## Searching crystals of four elements for a chosen maximum zone-centre phonon frequency without LO shift

Out of 15 crystals of four elements, one with a maximum zone-centre phonon frequency without LO shift of 348.02 cm⁻¹ is sought, within 20.00 cm⁻¹. Each candidate is calculated in turn with PBEsol in the unnamed plane-wave code. The table below gives the bulk modulus of every candidate, taken from earlier calculations.

```json
[
  {"candidate": "InBAsP (R3m)", "bulk modulus (GPa)": 82.58},
  {"candidate": "Zr2TaSiC4 (P3m1)", "bulk modulus (GPa)": 170.34},
  {"candidate": "Ti2NbCN2 (I4mm)", "bulk modulus (GPa)": 297.72},
  {"candidate": "Y2GaInO6 (P-6m2)", "bulk modulus (GPa)": 163.03},
  {"candidate": "TiW2CN2 (P-6m2)", "bulk modulus (GPa)": 365.20},
  {"candidate": "In2CuSbSe2 (I-4m2)", "bulk modulus (GPa)": 53.81},
  {"candidate": "Ti3TaAl2N2 (P3m1)", "bulk modulus (GPa)": 178.81},
  {"candidate": "Ga2CuPSe2 (I-4m2)", "bulk modulus (GPa)": 75.44},
  {"candidate": "TiTaCN (Pmm2)", "bulk modulus (GPa)": 275.49},
  {"candidate": "Al4GaAsP4 (R3m)", "bulk modulus (GPa)": 83.28},
  {"candidate": "Sc2NbSbO8 (Cm)", "bulk modulus (GPa)": 156.89},
  {"candidate": "La2GaInO6 (R3)", "bulk modulus (GPa)": 135.95},
  {"candidate": "ZrHfAsC (P3m1)", "bulk modulus (GPa)": 168.33},
  {"candidate": "TiWSi2Ge2 (P4mm)", "bulk modulus (GPa)": 169.39},
  {"candidate": "GaIn5BiP5 (Pmm2)", "bulk modulus (GPa)": 61.15}
]
```

Among crystals of four elements, a higher bulk modulus mostly goes with a higher maximum zone-centre phonon frequency without LO shift, according to earlier results. The search uses this as a guide.

1. For a start, Ti3TaAl2N2 is taken. Its maximum zone-centre phonon frequency without LO shift is 609.63 cm⁻¹.
2. Since the value is too high, In2CuSbSe2 is chosen next for its lower bulk modulus, 53.81 GPa. It gives 199.24 cm⁻¹.
3. A straight line through the last two results puts the target at a bulk modulus of about 99.13 GPa. Of the remaining candidates, Al4GaAsP4 comes nearest, with 83.28 GPa, and gives 465.64 cm⁻¹.
4. A linear estimate through the last two points gives a bulk modulus of about 70.27 GPa. The nearest candidate still untried is Ga2CuPSe2, at 75.44 GPa, and it gives 352.61 cm⁻¹.

The result meets the target value 348.02 cm⁻¹. This crystal is the one sought, found after four runs.